**Search among crystals of space group R3m for a wanted minimum optical phonon frequency**

Here the question is which of 12 crystals of space group R3m reaches a minimum optical phonon frequency of 163.81 cm⁻¹ within 5.00 cm⁻¹, answered by calculating one candidate at a time with PBE in VASP 6.6.1.

The table that follows gives the mean atomic mass of each candidate, known in advance.

```json
[
  {"candidate": "Ga2O3", "mean atomic mass (u)": 37},
  {"candidate": "Al2In3As2P3", "mean atomic mass (u)": 64},
  {"candidate": "AlInAsP", "mean atomic mass (u)": 62},
  {"candidate": "ScGaN2", "mean atomic mass (u)": 36},
  {"candidate": "ZrTiSn2O6", "mean atomic mass (u)": 47},
  {"candidate": "Mg4CdS5", "mean atomic mass (u)": 37},
  {"candidate": "Al4GaSbAs4", "mean atomic mass (u)": 60},
  {"candidate": "B4P3N", "mean atomic mass (u)": 19},
  {"candidate": "Zn3Ga2O6", "mean atomic mass (u)": 39},
  {"candidate": "Zn2Cd2Te3Se", "mean atomic mass (u)": 102},
  {"candidate": "ScAlN2", "mean atomic mass (u)": 25},
  {"candidate": "YSc2InN4", "mean atomic mass (u)": 44}
]
```

For crystals of space group R3m, earlier results indicate that the minimum optical phonon frequency is mostly lower where the mean atomic mass is higher. This relation was used to choose candidates. First in line is Al2In3As2P3, yielding 37.45 cm⁻¹. Since the value is below the target, the next choice is ScAlN2, whose mean atomic mass is lower at 25 u. The result is 165.27 cm⁻¹. The search thus ends with this crystal, which meets the target within the tolerance.